Question: which of 11 crystals that contain germanium has a minimum direct gap of 0.55 eV, within 0.10 eV? We calculate the minimum direct gap one candidate at a time, using TPSS in VASP 6.6.1. The geometries come from an earlier relaxation with PBE. The table below gives the known mean atomic mass of each candidate.

| candidate | structure | mean atomic mass (u) |
|---|---|---|
| Hf5GeN8 | I-4 | 77 |
| ZrTiGe4O12 | C2 | 35 |
| Ge2SnTe3 | Cm | 108 |
| NbInGe2O6 | Amm2 | 45 |
| ZrGeO4 | P-4m2 | 38 |
| Si2Ge3Sn | I-4m2 | 65 |
| Mg2TiGeO6 | R3 | 27 |
| Ge3N4 | P6_3/m | 39 |
| Si2GeN4 | Pm | 26 |
| SiGeO4 | P2_1 | 27 |
| SiGe5 | Imm2 | 65 |

The choice is guided by earlier results for crystals that contain germanium. They show that a higher mean atomic mass mostly comes with a smaller minimum direct gap.

1. The search begins with Si2GeN4, which gives 3.69 eV.
2. Since the value is too high, we look for a higher mean atomic mass. Hf5GeN8 has 77 u. It gives 1.82 eV.
3. Above target. The next choice is Ge2SnTe3, with a higher mean atomic mass of 108 u. Its result is 0.54 eV.

The result is close enough to the target. So this crystal is the one we wanted.